Dependence of the strain normal to the plane of TaMoSe2S2 (P-6m2) on biaxial strain in the (0001) plane

At which biaxial strain in the (0001) plane does the strain normal to the plane of TaMoSe2S2 (P-6m2) equal -0.39 %, within 0.05 %? The question is answered by r2SCAN+D3(BJ) calculations in VASP. The setting can take only the values -1.6, -0.8, +0.8 and +1.6 %, and no others are available for calculation.

The search begins at +1.6 %, where the result is -0.50 %. At this stage the result was too low. It is known that a crystal that is stretched in a plane usually gets thinner across it. Accordingly, the search moved to -0.8 %, where the calculated value was 0.31 %.

Since the target falls between the values at -0.8 % and +1.6 %, a run is made at +0.8 %, which lies between these settings. It yields -0.25 %. The search ended without a matching setting. The results for +0.8 % and +1.6 %, adjacent among the available settings, bracket the target of -0.39 %, yet both lie outside the tolerance. The nearest result, -0.50 %, belongs to +1.6 %, and a straight line between the two results reaches the target at approximately +1.25 %.

The following table gives all runs in order of execution.

```
strain (%)  normal strain (%)
1.6                     -0.50
-0.8                     0.31
0.8                     -0.25
```